At which pressure does the minimum direct gap of SnPbTeSe (Pmn2_1) come to 1.434 eV, within 0.010 eV? This is determined by calculations with B3LYP in PySCF. All structures were first relaxed with rev-vdW-DF2 and then used as input. The search is confined to 0, 1.5, 3 and 6 GPa, since runs are possible at these settings only.

Run 1 at 0 GPa: 1.563 eV.
Setting 3 GPa was chosen next. The first run, at the end of the available range, had given a value above the target, which leaves only settings on one side. The run with 3 GPa gives 1.456 eV.
The value moved toward the target without reaching it. A run further on, at 6 GPa, yields 1.407 eV.
The target of 1.434 eV lies between the results for 3 GPa and 6 GPa, which are neighbouring settings, but neither result falls within tolerance. The closest is 3 GPa, at 1.456 eV. Linear interpolation between the two reaches the target at about 4.3 GPa. The search ends without a matching setting.